This part of the data set records a search for the strain along [001] under uniaxial stress that brings the mean nearest-neighbour distance of In2TeS (Pmn2_1) to 2.645 Å, to within 0.001 Å, using calculations with PET-OMat-S in UPET 0.3.1. The settings available for runs are -1, 0, +1 and +2 %, and each run uses exactly one of them.

The search begins at +2 %, where the result is 2.660 Å. The value so far was too high, and since stretching a crystal usually moves its atoms apart, the search moved to +1 %, which gave 2.652 Å. A linear estimate from the last two runs places the target near +0.1 %, so the next run is made at the nearest available setting, 0 %. It yields 2.645 Å. The result falls within the tolerance around the target 2.645 Å, which ended the search after three runs.

The runs described above are summarised in the table that follows, listed in the order in which they were run.

\begin{tabular}{lr}
\hline
strain (\%) & mean nearest-neighbour distance (Å) \\
\hline
2 & 2.660 \\
1 & 2.652 \\
0 & 2.645 \\
\hline
\end{tabular}